# Dependence of the lattice parameter c of LiZnSb (P6_3mc) on the pressure

To find the pressure for which the lattice parameter c of LiZnSb (P6_3mc) is 6.8849 Å (within 0.0100 Å), I ran a series of r2SCAN+rVV10 calculations in VASP. Only 0, 1.5, 3 and 6 GPa can be used as settings.

I started at 0 GPa, which gives 7.1386 Å. I found the value to be too high. As pressure usually shortens the lattice parameters, the next setting to try was 3 GPa, and it gave 7.0092 Å. Drawing a straight line through the two most recent results puts the target at roughly 5.9 GPa. The nearest setting I can use is 6 GPa. It gives 6.8897 Å. This is within the tolerance of the target, so I stopped the search here.